## Locating the strain along [010] under uniaxial stress that yields a desired band gap for W4TeSe4S3 (Cm)

Using VASP 6.6.1 with r2SCAN+rVV10, we search for the strain along [010] under uniaxial stress that brings the band gap of W4TeSe4S3 (Cm) to 1.014 eV within 0.003 eV. Prior relaxation of the structures used r2SCAN+D3(BJ). Calculations are available only at -1.6, -0.8, 0, +0.8 and +1.6 %.

The search begins at 0 %, with a result of 0.983 eV.

With the result below the target and only one point available, a run at -1.6 % tests the direction. It returns 1.020 eV.

Since the results at -1.6 % and 0 % bracket the target, we run at -0.8 %, between them, and obtain 1.013 eV.

This value falls inside the tolerance, which concludes the search.